Adjusting the mean nearest-neighbour distance of LiH (rock salt) by varying the pressure

A search was made for the pressure at which the mean nearest-neighbour distance of LiH (rock salt) equals 1.9194 Å to within 0.0100 Å, using PBEsol as implemented in VASP. Only the settings 0, 5, 10 and 20 GPa can be examined, as the runs are restricted to these values.

A first run at 0 GPa produces 1.9865 Å. It is known that pressure usually brings the atoms closer together. As the result so far was too high, the search continued with 5 GPa, yielding 1.9152 Å. This lies within the tolerance, and the search ended there.